We seek the pressure at which the mean nearest-neighbour distance of ZrHfPb2O6 (P4/mmm) equals 2.2191 Å to within 0.0030 Å. The calculations use PET-OMat-S as implemented in UPET. Runs are limited to 0, 4, 8 and 16 GPa, and no intermediate settings are available.

The initial calculation at 0 GPa yields 2.2521 Å.
Physically, pressure usually brings the atoms closer together. As the value so far is too high, the next run was made with 4 GPa, which yields 2.2347 Å.
From the last two runs, a linear estimate puts the target at roughly 7.6 GPa. The run at 8 GPa, the nearest available setting, gives 2.2191 Å.
This lies within the tolerance, and the search is complete after three runs in total.